# Finding the pressure that gives BN (wurtzite) a chosen isotopically pure lattice thermal conductivity at 300 K

The question here is at which pressure the isotopically pure lattice thermal conductivity at 300 K of BN (wurtzite) reaches 1502.5 W/(m K), within 9.0 W/(m K). I answered it with PBEsol calculations in VASP 6.6.1. Runs are possible only at the following settings: 0, 3, 6 and 9 GPa.

The first run, at 0 GPa, gives 1329.0 W/(m K). The first result, taken at the outermost setting, was under the target. The search can only move one way from there, so 6 GPa followed, giving 1444.7 W/(m K).

I drew a straight line through the last two results. It meets the target at about 9.0 GPa. The nearest setting is 9 GPa, which gives 1503.5 W/(m K). This result is within the tolerance of the target. The search ends here.